Which share of Mo replaced by Ag gives MoP2 (Cmc2_1) a lattice parameter a of 3.1651 Å, within 0.0009 Å? We answer this with r2SCAN calculations in the unnamed code. We treat the settings as a discrete list: 0, 8.33, 12.5 and 25 %. A run at any value outside this list is not possible.

We begin at 12.5 %, which gives 3.1802 Å. The result is above the target. To find the direction, we run at 25 % as well, and obtain 3.1856 Å. The change goes the wrong way. On the other side, at 8.33 %, we find 3.1654 Å. This hits the target. The answer is 8.33 %, with 3.1654 Å.